**Tuning the volume per atom of WMoS4 (R3m) by strain along [1-100] under uniaxial stress**

The task is to find the strain along [1-100] under uniaxial stress at which the volume per atom of WMoS4 (R3m) reaches 17.46 Å³, within 0.03 Å³. This is determined by calculations with MACE-MPA-0+D3(BJ) in MACE 0.3.16. Settings other than -1.5, 0, +1.5 and +3 % cannot be run.

Run 1 at 0 % gives 17.58 Å³. Given that the present value is too high and that stretching a crystal usually gives it more volume, the appropriate next setting is -1.5 %. It gives 17.44 Å³. The result is within the tolerance, so no further runs are needed. Total: two runs.